Which biaxial strain in the (0001) plane gives SiGe (R-3m) a strain normal to the plane of 1.3 %? A deviation of up to 0.1 % is accepted. The strain normal to the plane is calculated with GFN1-xTB in tblite. Runs are possible only at -2, -1, +1 and +2 %.

At +1 %, the result is -0.6 %. So far the result is too low. We know that a crystal that is stretched in a plane usually gets thinner across it. That points to -1 %, which gives 0.6 %.

The linear estimate from the last two runs is about -2.2 %. We take -2 %, the nearest available, and obtain 1.3 %. This meets the target, 1.3 %, within the tolerance. The search took three runs.